The task is to find the biaxial strain in the (010) plane at which Ga3AlN4 (Cm) has a minimum direct gap of 3.715 eV, within 0.010 eV, using HSE06@PBE in GPAW. Before these calculations, all structures had been relaxed with PBE. The choice is limited to -3, -2, -1 and 0 %, since runs are possible only there.

The first result, at -1 %, is 3.596 eV. The value is too low. With one run the direction is unknown, so a second is made at -3 %, giving 3.718 eV. That is close enough to 3.715 eV. The search needed two runs in all. Interpolation between the runs puts exactly 3.715 eV at about -2.95 %.